You want to know which of 12 crystals that contain cadmium comes to a mean nearest-neighbour distance of 2.9269 Å, give or take 0.0200 Å. I work through them one at a time with PBEsol in GPAW.

I start from the known mean atomic mass of the candidates, listed here.

| candidate | structure | mean atomic mass (u) |
|---|---|---|
| Zr10ZnCdPb6 | P-31m | 129.6 |
| KCdCuS2 | I-4m2 | 55.8 |
| GaCd2AgS4 | I-42m | 66.3 |
| ScCdSn | P-62m | 92.0 |
| CdAs | Pbca | 93.7 |
| Cd2SeS | Pmn2_1 | 84.0 |
| MgCdGe | half-Heusler | 69.8 |
| Cd2SiGeP4 | I-4 | 56.2 |
| CaCdAsBr | P-6m2 | 76.8 |
| MgCd2S3 | Imm2 | 57.6 |
| HfCd2 | cubic Laves | 134.4 |
| ZnCdSnO4 | Pmma | 51.5 |

The choice follows a trend from earlier results for crystals that contain cadmium: a higher mean atomic mass mostly comes with a larger mean nearest-neighbour distance. The first candidate is MgCd2S3, with a mean nearest-neighbour distance of 2.4691 Å. The result falls short, so a crystal with a higher mean atomic mass comes next. For CdAs (93.7 u) I get 2.5406 Å. Too low, so I move to a higher mean atomic mass. HfCd2 has 134.4 u and comes out at 2.9287 Å. This meets the target 2.9269 Å within the tolerance, and the search ends with this crystal.